### The substitution energy of chlorine-doped crystals and the search for a target value

Which of 11 chlorine-doped crystals has a substitution energy of −1.93 eV, within 0.20 eV? To answer this, candidates are calculated one after another with SevenNet-0 in SevenNet.

For each candidate, the distance to the site's neighbours was already available from earlier calculations:

| candidate | crystal structure | defect | mean distance to neighbours (Å) |
|---|---|---|---|
| ZrHf3C3N | R3m | Cl-doped, cell of 32 atoms | 2.5033 |
| ZnBe3O4 | Amm2 | Cl-doped, cell of 32 atoms | 2.0837 |
| PbS | rock salt | Cl-doped, cell of 32 atoms | 3.1630 |
| Th3YP8 | Pm | Cl-doped, cell of 24 atoms | 3.1655 |
| Ba2TiSnO6 | Pmm2 | Cl-doped, cell of 40 atoms | 2.3894 |
| MgZnO2 | C2/m | Cl-doped, cell of 32 atoms | 2.4003 |
| Ba2HfTaO6 | P4/mmm | Cl-doped, cell of 30 atoms | 2.3682 |
| Zr2CN | R-3m | Cl-doped, cell of 28 atoms | 2.5308 |
| RuO2 | P4_2/mnm | Cl-doped, cell of 24 atoms | 2.2441 |
| ReO3 | ReO3 type | Cl-doped, cell of 32 atoms | 2.2271 |
| Zr3TiO8 | I-42m | Cl-doped, cell of 24 atoms | 2.5903 |

Earlier results for chlorine-doped crystals show that those with a larger distance to the site's neighbours mostly have a lower substitution energy. This was used to guide the choice of the next candidate.

Starting with Cl-doped MgZnO2, the calculated substitution energy is 4.05 eV. Too high, so a crystal with a larger distance to the site's neighbours is tried: Cl-doped Th3YP8, at 3.1655 Å, which gives −1.98 eV. This crystal meets the target within the tolerance, which ended the search after two runs.